The question here is at which share of N replaced by O the lattice parameter a of Si3Ge3N8 (P-6) reaches 7.8782 Å, within 0.0070 Å, and calculations with PBEsol in GPAW are used to answer it. The calculations, however, can be carried out only at the settings 0, 4.17, 6.25 and 12.5 %, and the answer must therefore be sought among these values.

Starting at 4.17 %, one obtains 7.9010 Å. The value so far lies above the target, but one run alone does not reveal the direction in which to move, so a second is made at 6.25 %, giving 7.9248 Å.

Since the last change took the result further from the target, the next setting, 0 %, lies on the opposite side. It yields 7.8642 Å. Although the results for 0 % and 4.17 %, which are neighbours among the available settings, bracket 7.8782 Å, neither falls within the tolerance, and the search closes without success. The closer result belongs to 0 %, at 7.8642 Å, and a linear interpolation places the target at roughly 1.6 %.